Target for CdTe (zinc blende): effective hole mass of 0.36 mₑ, tolerance 0.01 mₑ. The setting varied is share of Cd replaced by Mg. Calculations use PBE+D3 in SIESTA 5.4.2. The crystal structures used here had been relaxed with PBEsol. We can compute at 0, 25, 50, 75 and 100 %, and at no setting in between.

Starting at 50 %: 0.30 mₑ. The value falls short of the target. A probe at 100 % returns 0.42 mₑ. A straight line through the last two runs reaches the target near 75 %. Nearest available setting 75 % gives 0.36 mₑ. This is within tolerance of the target, so the search ends.